The question was at which pressure the density of states near the Fermi level of CuO2 (Cmcm) comes to 0.74 states/eV per atom, within 0.01 states/eV per atom. We answered it with r2SCAN+D3(BJ) calculations in VASP 6.6.1. The accessible settings are restricted to 0, 5, 10 and 20 GPa.

We started at 0 GPa and obtained 0.93 states/eV per atom. The search began at an extreme setting. That run gave a value above the target. All remaining candidates therefore lie on one side. The next run, at 10 GPa, gives 0.78 states/eV per atom. Since the last step moved toward the target without reaching it, we went on to 20 GPa. This gave 0.73 states/eV per atom. The run at 20 GPa gave 0.73 states/eV per atom, which meets the target of 0.74 states/eV per atom. The search took three runs. Between the runs, the value of 0.74 states/eV per atom would be reached at roughly 18.00 GPa.

The following table summarizes every run in the sequence in which it was carried out.

| pressure (GPa) | DOS within 0.2 eV of the Fermi level (states/eV per atom) |
|---|---|
| 0 | 0.93 |
| 10 | 0.78 |
| 20 | 0.73 |